For Ge2SiN4 (P2_1/m) I look for the biaxial strain in the (001) plane that brings the strain normal to the plane to 2.302 %, give or take 0.200 %, using SevenNet-0 in SevenNet 0.13.0. I can only run the calculations at -3, -1.5, +1.5 and +3 %.

First run at +1.5 %: −1.195 %. A crystal that is stretched in a plane usually gets thinner across it. With the current value too low, that points me to −1.5 %, and the run there gives 1.157 %. The linear estimate from the last two runs is about −3.0 %. Nearest setting available: −3 %. Result: 2.321 %. −3 % meets the target: 2.321 %, after three runs.